**Finding the pressure that gives InB7N8 (Amm2) a chosen volume per atom**

The task: find the pressure at which InB7N8 (Amm2) has a volume per atom of 9.521 Å³, within 0.040 Å³. We calculate with rev-vdW-DF2 in VASP 6.6.1. Runs are available at 0, 1, 2 and 4 GPa and at no other setting, so the answer must be one of these.

At 0 GPa, our first run yields 9.745 Å³. So far the result is too high. We know that pressure lowers the volume per atom. This points us to 2 GPa, and the run there gives 9.296 Å³. If we draw a straight line through the last two results, it hits the target near 1.0 GPa. At 1 GPa, the nearest setting, we obtain 9.496 Å³. The result matches 9.521 Å³ within the tolerance, which ends the search.